Calculations with LDA in SIESTA 5.4.2 are made one candidate at a time, to find which of 13 crystals of three elements has a volume per atom of 19.96 Å³, within 0.70 Å³.

The mean atomic mass of every candidate is already known and is listed below.

| candidate | structure | mean atomic mass (u) |
|---|---|---|
| Al6Co2Ni | P-3m1 | 38 |
| SrSiO3 | cubic perovskite | 33 |
| ZnSn3O4 | Fmm2 | 61 |
| WMo3Se8 | Pm | 92 |
| SrMg2Bi2 | P-3m1 | 111 |
| Sr2ZrO4 | I4/mmm | 47 |
| CoNiPt2 | Cmmm | 127 |
| Si3Ge2C | Cmc2_1 | 40 |
| InAu2N | P4/mmm | 131 |
| SrGa2Pt3 | P6/mmm | 135 |
| Pb2TeSe | P4/mmm | 155 |
| TiAlNi2 | Heusler | 48 |
| GePb6C5 | P31m | 115 |

Guided by earlier results for crystals of three elements, the search relies on the finding that those with a higher mean atomic mass mostly show a larger volume per atom.

To begin, Al6Co2Ni is calculated. Its volume per atom is 14.34 Å³.

Since the value is below the target, ZnSn3O4 follows, its mean atomic mass of 61 u being higher. It returns 16.40 Å³.

Joining the last two results with a straight line points to a mean atomic mass of roughly 101 u. That makes WMo3Se8, with 92 u, the next choice. It returns 20.02 Å³.

This crystal fits, and the search ends here.